Which of 12 crystals of three elements has a shear modulus of 22.4 GPa, within 3.0 GPa? Runs with PET-OMat-S in UPET 0.3.1 test one candidate at a time.

Earlier calculations give the volume per atom of each candidate. The table lists them.

```
candidate,volume per atom (Å³)
Ga2RhRu (P4/mmm),13.9
CoIr2Ru3 (P-3m1),13.7
Mn3Co3Si2 (P-4m2),11.3
Ti2NbRu3 (P4/mmm),15.1
CrHSe2 (Cmcm),19.0
FePdPt (P3m1),14.5
Mn3Fe2Pt3 (P-4m2),13.7
NaGaS2 (I-42d),23.7
Zn6Se5S (P3m1),23.1
Sc3MnS4 (Pm-3m),17.6
InCo3O6 (R3),9.7
HfMnGa2 (Cmmm),16.4
```

Guide for the search: in earlier results for crystals of three elements, the shear modulus is mostly lower where the volume per atom is larger.

The first candidate, Ga2RhRu, gives 83.7 GPa. Above the target. Next candidate: Sc3MnS4, with a larger volume per atom of 17.6 Å³. Result: 41.8 GPa. A straight line through the last two results puts the target at a volume per atom of about 19.3 Å³. Closest among those left is CrHSe2 (19.0 Å³), which gives 21.5 GPa. It matches 22.4 GPa within the tolerance. The search ends with this crystal.